Choice of the pressure for a prescribed maximum zone-centre phonon frequency without LO shift of Cs2InAgBr6 (Fm-3m)

Objective: the pressure at which Cs2InAgBr6 (Fm-3m) has a maximum zone-centre phonon frequency without LO shift of 173.3 cm⁻¹, to within 3.0 cm⁻¹. Method: PBEsol as implemented in GPAW. Calculations are available only at the following settings: 0, 1.5, 3, 4.5 and 6 GPa.

An initial run at 4.5 GPa gives 221.2 cm⁻¹.

The result is above the target. A single run does not indicate the direction, so 1.5 GPa is tested next, giving 189.2 cm⁻¹.

A straight line through the last two runs reaches the target at about 0.0 GPa. The nearest available setting, 0 GPa, gives 171.3 cm⁻¹.

This lies within the tolerance, and the search ends.